Solution: tuning the density of In3As2P (Imm2) through the biaxial strain in the (001) plane

The task is to find the biaxial strain in the (001) plane that brings the density of In3As2P (Imm2) to 5.58 g/cm³ within 0.01 g/cm³. I use PET-OMAD-S+D3(BJ) in UPET 0.3.1 for each run. The settings available to me are -1.6, -0.8, 0, +0.8 and +1.6 %, and nothing in between.

My first calculation is at 0 %, and the result is 5.50 g/cm³. -0.8 % is the next setting I try, because the value is too low and stretching a crystal usually lowers its density. It yields 5.54 g/cm³. From the last two points, a straight line gives roughly -1.60 %. The closest setting I can use is -1.6 %, and it gives 5.57 g/cm³. That is close enough to the target of 5.58 g/cm³, and I stop.